Matching a target in-plane stress in Y2C3N6 (C2/m) through the biaxial strain in the (001) plane

The question is at which biaxial strain in the (001) plane the in-plane stress of Y2C3N6 (C2/m) reaches 1.73 GPa, within 0.40 GPa. I answered it with calculations using PET-OMat-S in UPET. Runs were only possible at -2.4, -1.2, +1.2 and +2.4 %, so the answer is limited to those points.

At -1.2 %, the first calculation comes out at -1.96 GPa.

Here the physics helps: more stretching needs more tensile stress. With the current value too low, the search moves to +2.4 %, giving 3.43 GPa.

The last two results, joined by a straight line, hit the target at roughly +1.3 %. So next is +1.2 %, giving 1.72 GPa.

With that, the target is met within tolerance and no further runs are needed.